**Finding the share of Sn replaced by Ge that gives SnTe (rock salt) the wanted mean nearest-neighbour distance**

The question is at which share of Sn replaced by Ge the mean nearest-neighbour distance of SnTe (rock salt) reaches 3.1337 Å, within 0.0100 Å. I answered it with PBEsol calculations in GPAW. At the moment the only settings I can compute are 0, 25, 50, 75 and 100 %.

At 75 %, the first result is 2.9977 Å. That lies below the target. A second run at 50 % was needed to find the direction. It gives 3.0474 Å. Drawing a straight line through the last two points puts the target near 7 %. The nearest setting I can use is 0 %. It gives 3.1386 Å. That is within the tolerance, so the search stops here.

Here are all the runs, in the order I made them.

```
share replaced (%)  mean nearest-neighbour distance (Å)
75                                               2.9977
50                                               3.0474
0                                                3.1386
```